This part of the data set asks which of 14 crystals that contain magnesium has a Young's modulus of 51 GPa, within 5 GPa. The Young's modulus is calculated for one candidate at a time with MACE-MPA-0 in MACE. Earlier calculations give the formation energy for every candidate, as shown in the following table.

| candidate | formation energy (eV/atom) |
|---|---|
| Mg6ZnCdS8 (P-1) | −1.183 |
| SrMgS2 (P4/mmm) | −1.604 |
| MgCdTe2 (I-42d) | −0.691 |
| Mg4SiSnO8 (F-43m) | −2.615 |
| Ba2Mg (I4/mcm) | 0.011 |
| MgZn4S5 (Imm2) | −0.931 |
| Mg4ZnSe5 (C2/m) | −1.075 |
| Mg2Zn2TeSe3 (R3m) | −0.861 |
| MgScGaO4 (R3m) | −2.832 |
| Na2MgSeS (I2_12_12_1) | −1.113 |
| MgHgS2 (R3m) | −0.768 |
| Mg2SiSnO6 (Cc) | −2.500 |
| MgZnSe2 (P6_3mc) | −0.981 |
| Mg14InSb (P-6m2) | −0.046 |

Among crystals that contain magnesium, earlier results suggest that the Young's modulus mostly falls as the formation energy rises. The search uses this to choose the next candidate.

For the first candidate, Mg6ZnCdS8, the calculation gives 101 GPa.

Too high, so the next choice is Mg14InSb, whose formation energy is higher (−0.046 eV/atom). The result is 41 GPa.

The last result is too low, so a crystal with a lower formation energy is next: MgCdTe2, whose formation energy is −0.691 eV/atom. It gives 32 GPa.

MgCdTe2 did not follow the rule of thumb: its result lies further from the target. The formation energy is therefore not all that matters. The search goes on. To bring the result up, the search picks a crystal with a lower formation energy: MgZnSe2 (−0.981 eV/atom). It gives 54 GPa.

This is the crystal that was looked for, found after four runs.